At which biaxial strain in the (001) plane does the volume per atom of ZrTaNb2N4 (Pmm2) come to 11.489 Å³, within 0.020 Å³? We answer this with calculations using SevenNet-l3i5 in SevenNet 0.13.0. The settings available for the runs were -1.2, 0, +1.2 and +2.4 %, and no others.

Starting with +1.2 %, we get 11.323 Å³.

The value so far is too low. Since stretching a crystal usually gives it more volume, the next setting should lie on the side that corrects this, so we try +2.4 %, which gives 11.488 Å³.

Since the result now agrees with the target within the tolerance, no further runs are needed.